The aim of this part is to find the pressure at which the volume per atom of ZnSe (wurtzite) reaches 20.527 Å³, to within 0.050 Å³, using LDA calculations in Quantum ESPRESSO. Only the settings 0, 1, 2, 3 and 4 GPa were available for the runs.

I started with a run at 3 GPa, which gives 20.773 Å³.

It is known that pressure lowers the volume per atom. As the current value was too high, this pointed towards 4 GPa, and that run returned 20.533 Å³.

Since this result lies within the tolerance, the search was complete after two runs.